### Finding the right maximum zone-centre phonon frequency without LO shift among crystals that contain titanium

The aim here is to find, among 13 crystals that contain titanium, one with a maximum zone-centre phonon frequency without LO shift of 238 cm⁻¹ to within 10 cm⁻¹. Each candidate is calculated in turn using MACE-MPA-0 in MACE 0.3.16.

The mean nearest-neighbour distance of every candidate is already known from earlier calculations. The table below collects these values.

<table>
<tr><th>candidate</th><th>structure</th><th>mean nearest-neighbour distance (Å)</th></tr>
<tr><td>ZrHfTiN3</td><td>I4mm</td><td>2.196</td></tr>
<tr><td>TiNb2CN2</td><td>P-3m1</td><td>2.164</td></tr>
<tr><td>MgTiSe3</td><td>Cm</td><td>2.538</td></tr>
<tr><td>Ti2Pb2P3Cl3</td><td>P-6m2</td><td>2.628</td></tr>
<tr><td>Ti2TaCo6</td><td>C222</td><td>2.467</td></tr>
<tr><td>TiFeNiRe</td><td>P4mm</td><td>2.519</td></tr>
<tr><td>TiSnPbC</td><td>Pmm2</td><td>2.359</td></tr>
<tr><td>HfTi2IrSi4</td><td>Pm</td><td>2.486</td></tr>
<tr><td>TiRuSb2O6</td><td>C2/m</td><td>2.017</td></tr>
<tr><td>HfTiCo4Ge4</td><td>Cmmm</td><td>2.424</td></tr>
<tr><td>Zr3Ti4TaSi8</td><td>Pmm2</td><td>2.623</td></tr>
<tr><td>Ti2W3</td><td>C2/m</td><td>2.728</td></tr>
<tr><td>TiTaC2</td><td>P4/mmm</td><td>2.195</td></tr>
</table>

For crystals that contain titanium, a larger mean nearest-neighbour distance has mostly gone along with a lower maximum zone-centre phonon frequency without LO shift in earlier results. That trend guides which candidate to try.

Starting with HfTiCo4Ge4, the calculation gives 341 cm⁻¹. With the result above the target, we try Zr3Ti4TaSi8, whose mean nearest-neighbour distance of 2.623 Å is larger. Its result is 369 cm⁻¹. Here the trend fails: Zr3Ti4TaSi8 lands further from the target, so factors other than the mean nearest-neighbour distance must play a part. The search goes on. With the result above the target, we try Ti2W3, whose mean nearest-neighbour distance of 2.728 Å is larger. Its result is 235 cm⁻¹. This crystal fits the target of 238 cm⁻¹, which ends the search.